**Density across crystals that contain lithium: a screening study**

One candidate at a time, the density of 8 crystals that contain lithium is calculated with SevenNet-l3i5 in SevenNet 0.13.0 until one lies within 0.10 g/cm³ of 3.82 g/cm³.

The following table gives the mean atomic mass of each candidate, which is already known.

| candidate | structure | mean atomic mass (u) |
|---|---|---|
| Li2F3 | R-3c | 14 |
| CaLi2GeO4 | I-42m | 24 |
| Li2ZnCdF6 | R3 | 31 |
| LiSmO2 | P6_3/mmc | 47 |
| LiMg2Au | Heusler | 63 |
| LiAlNi4Se8 | F-43m | 64 |
| Li2AuSb | F-43m | 83 |
| NaLiTiCoO4 | Cm | 25 |

In earlier results for crystals that contain lithium, the density is mostly higher where the mean atomic mass is higher. This is used to choose the next candidate.

The first candidate is Li2F3, with a density of 2.39 g/cm³.

With the result too low, Li2ZnCdF6 is chosen for its higher mean atomic mass of 31 u. It yields 4.31 g/cm³.

Linear estimation from the last two results suggests a mean atomic mass of about 27 u. With 25 u, NaLiTiCoO4 is the nearest candidate left. It yields 4.01 g/cm³.

A straight line through the last two results puts the target at a mean atomic mass of about 21 u. Of those left, CaLi2GeO4 comes nearest (24 u), and it gives 3.48 g/cm³.

After four runs, the screen ends without a match. Going by the results so far and the rule that guided the search, the wanted crystal should have a mean atomic mass between 24 u and 25 u, yet none of the untried candidates falls in that range. The closest result was that of NaLiTiCoO4, with 4.01 g/cm³.